## Finding the biaxial strain in the (0001) plane that gives MgZn2SeS2 (P3m1) the wanted density

To find out at which biaxial strain in the (0001) plane the density of MgZn2SeS2 (P3m1) equals 3.854 g/cm³ within 0.010 g/cm³, a series of PBE runs was made in ABINIT. We only have calculations at -3, -1.5, 0, +1.5 and +3 %, so those are the settings to choose from.

The search begins at 0 %, with a result of 3.700 g/cm³.
So far the result is too low. We know that stretching a crystal usually lowers its density, so the search moves to -1.5 %. That run gives 3.776 g/cm³.
A straight line through the last two runs reaches the target at about -3.0 %. The nearest available setting is -3 %, which gives 3.854 g/cm³.
That result is within the tolerance, which ends the search.